Take AlGaB4N6 (Pm). We change its biaxial strain in the (001) plane until the mean nearest-neighbour distance is 1.5867 Å, within 0.0004 Å. The calculations are r2SCAN, done in VASP 6.6.1. There are runs at -3, -2, -1 and 0 %. Those are the only settings we can use.

The search begins at 0 %, which gives 1.5925 Å. The value came out too high. What we know is that stretching a crystal usually moves its atoms apart. So -1 % is the sensible next step. It gives 1.5899 Å. Draw a straight line through the last two runs. It hits the target at about -2.2 %. The nearest setting we can use is -2 %, and it gives 1.5869 Å. This is close enough to 1.5867 Å. We are done, after three runs.

All the runs are collected in the table that follows. The order is the order in which they were made.

| strain (%) | mean nearest-neighbour distance (Å) |
|---|---|
| 0 | 1.5925 |
| -1 | 1.5899 |
| -2 | 1.5869 |